We have 10 crystals of space group P-6m2. We want one with a band gap of 0.99 eV, give or take 0.10 eV. Each candidate is calculated separately with HSE06 in VASP. Here is a table of the mean nearest-neighbour distance for all candidates. The values come from earlier calculations.

| candidate | mean nearest-neighbour distance (Å) |
|---|---|
| Mg5ZnO6 | 2.010 |
| Sc2CuAgO4 | 1.997 |
| TaNbC2 | 2.223 |
| Al2SbAs | 2.691 |
| Ga2CuAgO4 | 1.957 |
| CsZnAs | 2.923 |
| CuAgBi2O4 | 2.055 |
| CsZnSb | 3.111 |
| CsZnP | 2.843 |
| Y2CuAgO4 | 2.026 |

The mean nearest-neighbour distance is a good guide here. For crystals of space group P-6m2, earlier results show that a larger mean nearest-neighbour distance mostly means a smaller band gap. We choose candidates with this in mind.

Let us begin with Mg5ZnO6. Its band gap is 4.38 eV. The target is lower than this. We move to a crystal with a larger mean nearest-neighbour distance. That is CsZnSb, at 3.111 Å. The result is 1.06 eV. This crystal fits. The search is over.